# A wanted bulk modulus sought among crystals that contain indium

A bulk modulus of 78.7 GPa, to within 4.0 GPa, is the aim of a search among 12 crystals that contain indium. Candidates are calculated one at a time with PET-OMAD-S in UPET. Earlier calculations give the following values of the volume per atom for the candidates.

| candidate | structure | volume per atom (Å³) |
|---|---|---|
| In4Cu3Au | P2/m | 19.3 |
| AlGaInN3 | Cc | 12.3 |
| In4As3N | P-43m | 24.6 |
| InBSbN | P3m1 | 17.0 |
| InAlN2 | Pmn2_1 | 12.7 |
| Ga2InN3 | P3m1 | 12.7 |
| In3SbAsP | Cm | 29.1 |
| ZnIn2SnN4 | Pm | 14.5 |
| InAgSn | P3m1 | 22.6 |
| Ga2In2SbP3 | Amm2 | 24.7 |
| AlGaIn8As4P6 | P1 | 25.4 |
| Ga3InSb2As2 | Pm | 26.9 |

Earlier results for crystals that contain indium indicate that a larger volume per atom mostly comes with a lower bulk modulus, and the candidates are chosen with this in mind. Ga2InN3 is calculated first and yields 157.5 GPa. Too high a value is obtained, so the search moves to a larger volume per atom. For InAgSn, with 22.6 Å³, the result is 58.5 GPa. A straight line through the last two results places the target at a volume per atom of about 20.6 Å³. Of the remaining candidates, In4Cu3Au comes nearest (19.3 Å³) and gives 80.4 GPa. The target is met by this crystal, so no further candidates are examined.